Using MACE-MPA-0+D3(BJ) in MACE, we searched for the share of S replaced by Te giving a mean nearest-neighbour distance of 2.586 Å for GaIn3Se3S (P3m1), to within 0.003 Å. The search was limited to the settings for which runs were possible, namely 0, 33.3, 66.7 and 100 %.

The search began at 33.3 %, with a result of 2.603 Å. As the value was too high and the direction unclear, we made a second run at 66.7 %. The result was 2.619 Å.

The direction was wrong, so we turned to 0 % on the opposite side. This gave 2.587 Å. The value was within the tolerance, which ended the search.